The task is to find, among 10 crystals with the half-Heusler structure that contain silicon, one whose maximum zone-centre phonon frequency without LO shift is 205 cm⁻¹ to within 4 cm⁻¹. Each candidate is calculated in turn with PET-OMat-S in UPET.

From earlier calculations we already know the volume per atom of every candidate. These values are collected in the following table.

| candidate | volume per atom (Å³) |
|---|---|
| RuWSi | 16.49 |
| PdPtSi | 15.68 |
| PdMoSi | 17.21 |
| CoSiGe | 13.97 |
| KAlSi | 25.78 |
| NiSiGe | 14.51 |
| PtMoSi | 17.39 |
| GaAgSi | 19.02 |
| NiMoSi | 14.53 |
| NiCuSi | 13.34 |

Earlier calculations on crystals with the half-Heusler structure that contain silicon show that the maximum zone-centre phonon frequency without LO shift mostly decreases as the volume per atom increases. This rule, which we apply only to crystals with the half-Heusler structure that contain silicon, guides the choice.

1. The first candidate is PdMoSi, and its maximum zone-centre phonon frequency without LO shift comes out as 224 cm⁻¹.
2. We are above the target, so we move to GaAgSi, with a larger volume per atom of 19.02 Å³. Its result is 206 cm⁻¹.

This is the crystal we were looking for, so the search ends after two runs.